The question was at which share of Si replaced by Ge the lattice parameter a of Si (P6_3/mmc) reaches 3.825 Å, to within 0.009 Å. I've tried to answer it with PBEsol calculations in Quantum ESPRESSO. The set-up only allows runs at 0, 25, 50, 75 and 100 %, so I can't check any intermediate values.

Starting at 100 %, I obtained 3.995 Å. The first run used a setting at one end of the range, and its result was too high. That leaves only the settings on one side, so I tried 50 % next, which gave 3.899 Å. Fitting a straight line to the last two runs points to about 11 %. The run at 0 %, as close to that as the settings allow, gave 3.824 Å. That falls within the tolerance, so no further runs were needed.